Calculations with PBE in the unnamed plane-wave code are made, candidate by candidate, to find which of 8 crystals of space group P4/mmm reaches a density of 13.5 g/cm³ within 0.3 g/cm³.

Known values of mean atomic mass for all candidates are given in the following table.

\begin{tabular}{lr}
\hline
candidate & mean atomic mass (u) \\
\hline
TaWSi4 & 79.5 \\
ZnH2 & 22.5 \\
BiO5 & 48.2 \\
KNa2Rh & 47.0 \\
PtTeSe3 & 111.9 \\
GeCl3 & 44.7 \\
Al5Ni2Pd3 & 57.2 \\
Tl2Re & 198.3 \\
\hline
\end{tabular}

For crystals of space group P4/mmm, earlier results indicate that the density is mostly higher where the mean atomic mass is higher. Candidates are chosen accordingly.

The density of ZnH2, taken first, comes out as 4.1 g/cm³.

With the result too low, PtTeSe3 is calculated next, as its mean atomic mass of 111.9 u is higher. The value obtained is 6.7 g/cm³.

As the last value lies below the target, Tl2Re, with a higher mean atomic mass of 198.3 u, follows. It yields 13.6 g/cm³.

The crystal sought is thereby found, and no further candidates are examined.